### The density of ZnCdW2O8 (P2) as a function of strain along [010] under uniaxial stress

To pin down the strain along [010] under uniaxial stress at which ZnCdW2O8 (P2) had a density of 7.899 g/cm³, within 0.006 g/cm³, a series of PBEsol runs was made in SIESTA. Only a fixed set of settings was available for the simulations: 0, +1, +2 and +3 %.

The first run, at 0 %, gave 7.971 g/cm³. The value so far was too high. Since stretching a crystal usually lowers its density, the next run used +1 %, which gave 7.941 g/cm³. Fitting a straight line to the last two runs gave an estimate of about +2.4 %. The closest available setting was +2 %, and it yielded 7.913 g/cm³. That step went the right way but not far enough, so the next run was at +3 %, further on. It gave 7.882 g/cm³. Although 7.899 g/cm³ fell between the values for +2 % and +3 %, neither was within the tolerance, and no setting lay between them. +2 % was the closer, giving 7.913 g/cm³. A straight-line estimate between the pair placed the target at about +2.5 %.